Screening crystals that contain silicon for a target mean nearest-neighbour distance

I search 10 crystals that contain silicon for a mean nearest-neighbour distance of 2.6292 Å, within 0.0200 Å. Each candidate gets its own PBEsol calculation in CP2K 2026.2.

Each candidate's mean atomic mass, already known beforehand, is in the table below.

| candidate | structure | mean atomic mass (u) |
|---|---|---|
| WSiGe | I4mm | 94.9 |
| TaSi2C3 | P3m1 | 45.5 |
| W2SiGeO8 | C2/m | 49.7 |
| SiSn | P3m1 | 73.4 |
| TaWSi2C4 | P3m1 | 58.6 |
| TiCo2MoSi2 | Pmn2_1 | 53.0 |
| Si5Ge6Sn | P3m1 | 57.9 |
| ScCu2Si2 | I4/mmm | 45.6 |
| CoNiRu2Si8 | P2/m | 45.4 |
| CeMo2Si2C | P4/mmm | 66.7 |

Earlier results for crystals that contain silicon show that those with a higher mean atomic mass mostly have a larger mean nearest-neighbour distance, and I use that to guide the choice.

I start with W2SiGeO8, which gives 1.8485 Å. The value is too low. Next is WSiGe, with a higher mean atomic mass of 94.9 u, and it gives 2.6378 Å. This lies within the tolerance, so the search ends with this crystal after two runs.